The aim was to find which of 10 crystals that contain tin had a band gap of 4.98 eV, within 0.10 eV. The band gap was calculated for one candidate at a time with LDA in GPAW. Before these calculations, the structures were relaxed with PBE. Each candidate's mean atomic mass was available in advance and is tabulated here.

```
candidate      structure  mean atomic mass (u)
SnPb3F10            Pmmm                    66
GeSnPbC             Pmm2                   103
HfSnO4              Cmmm                    60
MnPtSn      half-Heusler                   123
Sr2HfSnO6          Fm-3m                    57
NaSnIBr2          P4/mmm                    86
Rb2SnF6              P-3                    45
Ni3Cu2Sn2             Cm                    77
ScMn5Sn2C2        I4/mmm                    58
BaSnO2               R3m                    72
```

Earlier data on crystals that contain tin linked a higher mean atomic mass with a smaller band gap in most cases. This relation, limited to crystals that contain tin, directed the search.

For GeSnPbC, the first candidate, the result was 0.00 eV. Below target, so the search moved to a lower mean atomic mass: Rb2SnF6 (45 u) gave 4.95 eV. It matched 4.98 eV within the tolerance, which identified it as the crystal looked for. The search took two runs.